We want the share of Ta replaced by V at which the density of states near the Fermi level of TaC (rock salt) comes to 0.46 states/eV per atom, give or take 0.01 states/eV per atom, and we are finding it with BEEF-vdW in VASP 6.6.1. Runs are only possible at 0, 25, 50, 75 and 100 %.

We started at 100 % and got 0.59 states/eV per atom. A value that is too high from the very end of the range narrows things down to one side. Our next run therefore used 75 %, and it returned 0.57 states/eV per atom. We are heading the right way and need to go further, so the next run is at 50 %. It comes out at 0.53 states/eV per atom. Drawing a straight line through the last two results puts the target near 6 %. We ran the closest available setting, 0 %, and got 0.32 states/eV per atom. Following a straight line through the last two runs, the target should be near 33 %. At 25 %, the nearest setting available, we get 0.47 states/eV per atom. This meets the target of 0.46 states/eV per atom within the tolerance, and the search is finished.